Using PBE in CP2K, we look for the pressure at which the change in volume per atom of ZrNbSi2 (Pmmm) equals −3.396 % to within 0.200 %. Only the settings 2.5, 5, 7.5 and 10 GPa can be computed, and the search is restricted to these values.

The search begins at 10 GPa, with a result of −6.481 %. Since the first run, at the very edge of the range, fell short of the target, the search could only move one way. The run at 7.5 GPa followed and returned −5.049 %.

Drawing a straight line through the last two results, we expect the target at about 4.6 GPa. The nearest setting we can use is 5 GPa, and it gives −3.499 %. That is close enough to the target of −3.396 %, and the search stops after three runs.